At which pressure does the band gap of BeO (wurtzite) come to 8.26 eV, within 0.03 eV? We answer this with LDA calculations in ABINIT. The available settings are 0, 3, 6 and 12 GPa. No others can be used.

The search begins at 12 GPa. This gives 8.57 eV. An extreme setting was tried first. The value there is too high. Only one direction is left open. Setting 3 GPa is run next. It yields 8.18 eV.

A linear estimate puts the target at about 4.8 GPa. The closest setting we can use is 6 GPa. This yields 8.32 eV. No available setting meets the target of 8.26 eV. It falls between the results for 3 GPa and 6 GPa. These two settings are neighbours. Neither is close enough. The nearer one is 6 GPa at 8.32 eV. Linear interpolation puts the target near 4.7 GPa.